We looked for a crystal among 11 crystals of space group Pm-3n whose elastic constant C44 is 56.23 GPa, with a tolerance of 3.00 GPa. Each candidate was calculated in turn with MACE-MPA-0 in MACE 0.3.16. Here are the mean nearest-neighbour distances of all the candidates, as found in earlier calculations.

```
candidate  mean nearest-neighbour distance (Å)
Nb3In                                   2.7430
Hf3Pt                                   2.7796
TcW3                                    2.5611
Ta3Pd                                   2.6493
Ta3Ir                                   2.6466
Nb3Cd                                   2.7243
MnW3                                    2.5295
PtW3                                    2.5677
TaNb3                                   2.7314
TiMo3                                   2.5865
NiMo3                                   2.5200
```

For crystals of space group Pm-3n, a larger mean nearest-neighbour distance usually goes along with a lower elastic constant C44, based on earlier results. This helped us choose the next candidate.

We started with TaNb3, which gives 43.24 GPa.

This is lower than we want, so we went to Ta3Pd, whose mean nearest-neighbour distance of 2.6493 Å is smaller. We get 56.03 GPa.

This meets the target: Ta3Pd gives 56.03 GPa, which is close enough to 56.23 GPa. We needed two runs in total.